### Selecting from sheets that contain molybdenum by ionisation energy

Goal: an ionisation energy of 5.450 eV (tolerance 0.200 eV) among 10 sheets that contain molybdenum. Method: HSE06@PBE in GPAW, one candidate per run. All structures used here had first been relaxed with rev-vdW-DF2. I start from the band gap of the candidates, which earlier calculations have already determined. The values are listed below.

```
candidate          form  band gap (eV)
WMoTe2Se2  single layer            1.8
MoSe2          2 layers            1.7
CdMoTeO6       2 layers            4.5
MoCl3          2 layers            1.7
MoSiH4N2       2 layers            3.0
MoBr2O2    single layer            2.3
MoS2           3 layers            1.6
WMoTe4         3 layers            1.3
MoSnO5         2 layers            4.1
WMoBr4O4   single layer            2.2
```

Earlier results for sheets that contain molybdenum show that those with a larger band gap mostly have a higher ionisation energy. I use this to guide the choice.

1. Starting candidate: CdMoTeO6, result 8.944 eV.
2. To bring the value down, I picked WMoBr4O4, with a smaller band gap (2.2 eV), and got 7.596 eV.
3. The result is above the target. Next came WMoTe4, with a smaller band gap of 1.3 eV, which gave 4.782 eV.
4. From a straight line through the last two results, the target lies at a band gap of about 1.5 eV. The run for MoS2, the nearest remaining candidate at 1.6 eV, gave 5.569 eV.

This crystal is the one I was looking for.